Matching a set electron affinity within a group of films that contain gallium

We search 10 films that contain gallium for an electron affinity of 5.27 eV, within 0.06 eV. Each candidate needs its own calculation. These use PBE in VASP 6.6.1. The band gap of each candidate was calculated earlier. The next table gives these values.

| candidate | crystal structure | film | band gap (eV) |
|---|---|---|---|
| Ga3As2P(010) | Imm2 | 18.0 Å | 0.9 |
| Al4GaAsP4(010) | Cm | 3.9 Å | 2.1 |
| Al2Ga2InSb5(100) | Imm2 | 4.5 Å | 1.2 |
| AlGaWO6(100) | P-42_1m | 4.6 Å | 2.5 |
| GaPSe4(100) | I-4 | 9.0 Å | 1.2 |
| Ga3InO6(0001) | – | 9 Å, In at the surface | 1.7 |
| GaInSe3(11-20) | R3c | 10.2 Å | 0.6 |
| Al2Ga3Sb5(11-20) | – | 9 Å, Sb at the surface | 0.7 |
| MgScGaO4(11-20) | R3m | 6.7 Å | 3.1 |
| GaAs(110) | zinc blende | 4.1 Å | 1.5 |

Earlier results for films that contain gallium show a trend. Those with a larger band gap mostly have a smaller electron affinity. We use this to choose the next candidate.

1. First comes Ga3InO6(0001). The calculated electron affinity is 3.69 eV.
2. Too low. We move to a smaller band gap and choose GaInSe3(11-20) (0.6 eV). The result is 5.29 eV.

This crystal meets the tolerance. The search ends after two runs.